Share of Se replaced by S required for a chosen mean nearest-neighbour distance in Bi2Te2Se (single layer)

Target: a mean nearest-neighbour distance of 3.015 Å for Bi2Te2Se (single layer), to within 0.003 Å, by varying the share of Se replaced by S. Calculations were done with PBEsol in VASP. Calculations can only be run at the following settings: 0, 33.3, 66.7 and 100 %.

The first run, at 33.3 %, gives 3.024 Å.
The value is above the target. With only one point the direction is unclear, so a second run at 0 % was made, giving 3.037 Å.
Linearly, the target should lie near 56 %. The closest setting available is 66.7 %, and it gives 3.008 Å.
Neither 33.3 % nor 66.7 % gets within the tolerance of the target, although 3.015 Å lies between their results and the two settings are neighbours. The nearer is 66.7 %, giving 3.008 Å. Interpolating linearly gives about 52 %.